The search covers 11 crystals that contain cobalt and stops at one whose net spin moment per atom is 0.87 μB, within 0.03 μB. Calculations use PBEsol in GPAW 26.7.0, one candidate per run.

Earlier calculations provide the volume per atom for the candidates as follows.

| candidate | volume per atom (Å³) |
|---|---|
| Co2NiCu (I4/mmm) | 10.714 |
| Co3NiCu3Ag (P-6m2) | 11.645 |
| Tl3Co (P4_2/mnm) | 22.249 |
| NbCoNiRu (Pmmm) | 12.642 |
| AlCo (WC type) | 11.974 |
| Al5CoCu3 (P2/m) | 15.210 |
| FeCo3Cu3W (P-4m2) | 11.412 |
| Co2Cu2Ag (C2/m) | 12.184 |
| Ca2CoAg (P4/mmm) | 21.479 |
| NbCo2 (P6_3/mmc) | 12.290 |
| CoCuAgIr (P3m1) | 13.387 |

In crystals that contain cobalt, the net spin moment per atom is mostly smaller when the volume per atom is larger, as earlier results show. The search uses this trend to pick candidates.

The search starts with Co2NiCu, which gives 0.96 μB. Too high. The next candidate, AlCo, has a larger volume per atom of 11.974 Å³ and gives 0.30 μB. The last two results define a straight line that meets the target at a volume per atom of about 10.886 Å³. The nearest remaining candidate, FeCo3Cu3W at 11.412 Å³, yields 0.53 μB. Result of the search: no match. Over three runs, the computed values together with the search rule have placed the expected volume per atom between 10.714 Å³ and 11.412 Å³, and no untried candidate is in that range. The closest value obtained is 0.96 μB for Co2NiCu.